Screening crystals of space group P4/mmm for a target elastic constant C13

The question is which of 14 crystals of space group P4/mmm has an elastic constant C13 of 145.34 GPa, within 7.00 GPa. The elastic constant C13 is calculated one candidate at a time with MACE-MPA-0 in MACE 0.3.16.

The formation energy of each candidate is known from earlier calculations. The values are listed below.

| candidate | formation energy (eV/atom) |
|---|---|
| Fe5Co4Pt | -0.0630 |
| Ta3Cr5 | 0.0211 |
| ZrNbCN | -1.1445 |
| SrSc2PbO6 | -2.5319 |
| In2Pt8Te | -0.2964 |
| Ba2ZrNbO6 | -3.1307 |
| Y2PBr3 | -1.6017 |
| Ta2CuW | 0.0214 |
| HfGeN2 | -0.5076 |
| TaAlIr2 | -0.8155 |
| BaSrNb2O6 | -2.9136 |
| BaGe2PbO6 | -1.8249 |
| Ba2ZrSnSe6 | -1.2135 |
| LaGeB12 | -0.1258 |

Earlier results indicate a rule for crystals of space group P4/mmm. Those with a higher formation energy mostly show a higher elastic constant C13. The search relies on this rule.

1. We start with TaAlIr2. The calculation gives 192.70 GPa.
2. The value is above the target. The next candidate needs a lower formation energy. BaGe2PbO6 has -1.8249 eV/atom and gives 125.35 GPa.
3. From a linear estimate through the last two points, the target lies at a formation energy of about -1.5253 eV/atom. Y2PBr3, at -1.6017 eV/atom, comes closest and returns 3.12 GPa.
4. Contrary to expectation, Y2PBr3 moved the result away from the target. The formation energy is only a rough guide. Result too low. Moved to a higher formation energy with ZrNbCN (-1.1445 eV/atom): 144.25 GPa.

This crystal meets the requirement. The search ends after four runs.